This study searches for the biaxial strain in the (0001) plane that brings the volume per atom of AlGa3AsP3 (R3m) to 20.8 Å³, to within 0.1 Å³, using PET-OMAD-S+D3(BJ) calculations in UPET 0.3.1. Only the settings 0, +1, +2 and +3 % were available for the runs.

We start at 0 %, where the calculation yields 20.2 Å³. At this point the result is too low. It is known that stretching a crystal usually gives it more volume. This points the search toward +1 %, where the value is 20.5 Å³. A straight line through the last two runs reaches the target at about +2.0 %. The nearest available setting is +2 %, which gives 20.8 Å³. This meets the target of 20.8 Å³ within the tolerance, so the search stops after three runs.